Antimony-doped crystals that contain phosphorus with a given substitution energy

The search seeks, among 10 antimony-doped crystals that contain phosphorus, one with a substitution energy of 1.120 eV to within 0.080 eV, calculating each candidate in turn with r2SCAN in the unnamed code. From earlier calculations, the candidates have the following changes in volume per atom.

| candidate | crystal structure | defect | change in volume (%) |
|---|---|---|---|
| MoP | WC type | Sb-doped, cell of 36 atoms | 2.74 |
| Cu3PS4 | Pmn2_1 | Sb-doped, cell of 32 atoms | 2.78 |
| InP | wurtzite | Sb-doped, cell of 36 atoms | 1.79 |
| Nb4As3P | Cm | Sb-doped, cell of 48 atoms | 1.34 |
| Cu2AgPS4 | Pmn2_1 | Sb-doped, cell of 32 atoms | 2.81 |
| BeCdSn2P4 | I-4 | Sb-doped, cell of 32 atoms | 0.75 |
| TaNbMo4P6 | Cm | Sb-doped, cell of 24 atoms | 2.96 |
| AlGa3P4 | P-4m2 | Sb-doped, cell of 32 atoms | 2.27 |
| Ta4As3P | C2 | Sb-doped, cell of 32 atoms | 1.38 |
| In6As5P | P3m1 | Sb-doped, cell of 48 atoms | 0.93 |

For antimony-doped crystals that contain phosphorus, earlier results indicate that the substitution energy mostly rises with the change in volume per atom: a larger change in volume per atom usually means a higher substitution energy. This informs the selection. Starting with Sb-doped TaNbMo4P6, the result is 2.653 eV. To lower the result, Sb-doped AlGa3P4, with a smaller change in volume per atom of 2.27 %, is calculated next: 1.126 eV. The search ends here, as this crystal fulfils the requirement.